Here we search 11 crystals of space group P2_1/m for a formation energy of −2.281 eV/atom, allowing 0.050 eV/atom. The calculations use PBEsol in CP2K 2026.2 and treat one candidate at a time.

The following table shows the mean atomic mass for all candidates, taken as known.

\begin{tabular}{lr}
\hline
candidate & mean atomic mass (u) \\
\hline
PbSO3 & 57.45 \\
HfSi2N4 & 41.53 \\
NiPt3Si4 & 94.53 \\
CaTeO3 & 43.14 \\
RbClO3 & 33.78 \\
HfSn2N4 & 67.42 \\
PbTeO3 & 76.56 \\
CsAsH2O4 & 34.23 \\
CdPbO2 & 87.90 \\
SrSO3 & 33.54 \\
TiPdSi2 & 52.61 \\
\hline
\end{tabular}

In earlier results for crystals of space group P2_1/m, crystals whose mean atomic mass is higher mostly have a formation energy that is higher. This gives us a reasonable order in which to try the candidates.

We begin with NiPt3Si4, which gives −0.688 eV/atom. This is too high, so we turn to a crystal with a lower mean atomic mass: SrSO3, whose mean atomic mass is 33.54 u. It gives −2.281 eV/atom. With this, the target of −2.281 eV/atom is met, and the search among the crystals ends.